The search concerns 8 films with (001) faces that contain fluorine, of which one with an electron affinity of 1.63 eV (within 0.08 eV) is wanted. Each electron affinity is calculated separately with r2SCAN in GPAW.

The candidates are listed below together with their band gap, taken from earlier calculations.

| candidate | crystal structure | film | band gap (eV) |
|---|---|---|---|
| NaF(001) | rock salt | 11.4 Å | 6.620 |
| NaMgF3(001) | Pnma | 5.3 Å | 6.559 |
| MgF2(001) | rutile | 4.5 Å | 6.582 |
| CaZnF4(001) | I4_1/a | 5.5 Å | 5.814 |
| ZnF2(001) | rutile | 4.7 Å | 4.552 |
| RbF(001) | rock salt | 17.2 Å | 5.701 |
| NaBF4(001) | Cmcm | 3.5 Å | 8.554 |
| PbF2(001) | Pnma | 15.3 Å | 4.830 |

The choice is guided by earlier results for films with (001) faces that contain fluorine, in which those with a larger band gap mostly have a smaller electron affinity. As the first candidate, ZnF2(001) is calculated, and its electron affinity comes out as 3.47 eV. The result exceeds the target, and a candidate with a larger band gap is therefore chosen, namely NaF(001) (6.620 eV). It yields 0.58 eV. With a straight line through the last two results, the target is placed at a band gap of about 5.869 eV. Of the candidates left, CaZnF4(001) is nearest, at 5.814 eV, and the result is 2.61 eV. The last two results, joined by a straight line, suggest a band gap of about 6.203 eV. Among those left, NaMgF3(001) (6.559 eV) is closest, and it gives 1.62 eV. The crystal sought is thus found after four runs.